**Shear modulus of crystals of space group C2/m that contain carbon and selection of a candidate**

A crystal with a shear modulus of 183.0 GPa, within a tolerance of 7.0 GPa, is sought among 12 crystals of space group C2/m that contain carbon. Calculations are performed one crystal at a time, with PBEsol in the unnamed code.

The following values of formation energy were taken from earlier calculations on the candidates.

```
candidate	formation energy (eV/atom)
Ta6C5	-0.72
SrHfC4	0.03
SrScC4	-0.01
TaV2MoC4	-0.41
ZnCd2C3N6	0.04
Zn2CdC3N6	0.01
TiNbCN	-1.21
Ta8Nb2C5	-0.64
MgZn2C3N6	-0.24
Mo6C5	-0.04
Mg2ZnC3N6	-0.45
Zr2Ta5C7	-0.78
```

In earlier results for crystals of space group C2/m that contain carbon, the formation energy and the shear modulus mostly move in opposite directions: a higher formation energy goes with a lower shear modulus. This trend is used in selecting the next candidate.

1. Ta8Nb2C5 was calculated first and yielded 142.3 GPa.
2. To bring the value up, the next pick had a lower formation energy. It was Zr2Ta5C7, whose formation energy was −0.78 eV/atom, and the result was 219.2 GPa.
3. A straight line through the last two results put the target at a formation energy of about −0.71 eV/atom. Of the remaining candidates, Ta6C5 came nearest (−0.72 eV/atom) and gave 187.3 GPa.

This crystal reproduces 183.0 GPa within the tolerance and is therefore the one that was looked for.